This search goes through 11 films that contain gallium looking for an ionisation energy of 5.60 eV within 0.07 eV. The ionisation energy of each candidate comes from a separate HSE06@PBE calculation in GPAW. The structures used here were relaxed beforehand with r2SCAN. For reference, the candidates and their band gaps from earlier calculations are:

| candidate | crystal structure | film | band gap (eV) |
|---|---|---|---|
| GaAgSe2(110) | I-42d | 4.2 Å | 3.217 |
| ZnGa2S4(101) | I-42m | 9.3 Å | 3.202 |
| AlGa2As3(11-20) | P3m1 | 8.0 Å | 1.722 |
| AlGa4As5(11-20) | R3m | 8.1 Å | 1.655 |
| AlGa2P3(100) | C2 | 5.8 Å | 1.210 |
| AlGaO3(010) | Cc | 8.4 Å | 4.916 |
| LiGaO2(100) | Pna2_1 | 8.1 Å | 3.667 |
| GaInP2(11-20) | P3m1 | 6.0 Å | 1.775 |
| AlGa2Sb3(11-20) | P3m1 | 8.8 Å | 1.223 |
| Ga6As5P(010) | Cm | 11.9 Å | 1.555 |
| Al2GaInSb2P2(010) | Cm | 6.2 Å | 1.076 |

In earlier results for films that contain gallium, the ionisation energy was mostly higher where the band gap was larger. We use that to pick the next candidate.

Our first calculation is for GaInP2(11-20), with a result of 5.95 eV. That is too high, so we move to a crystal with a smaller band gap: AlGa2Sb3(11-20), at 1.223 eV. It gives 4.95 eV. From the last two results, a linear estimate gives a band gap of about 1.582 eV. Ga6As5P(010), at 1.555 eV, is the closest remaining candidate, and the calculation gives 5.30 eV. Drawing a straight line through the two latest results, we expect the target near a band gap of 1.840 eV. The closest remaining candidate is AlGa2As3(11-20) (1.722 eV), which gives 5.50 eV. Summary of the search: the results so far, together with the rule that steered it, place the wanted band gap between 1.722 eV and 1.775 eV. None of the candidates left untried falls within those bounds, so the search ends with no match. The closest value came from AlGa2As3(11-20), at 5.50 eV.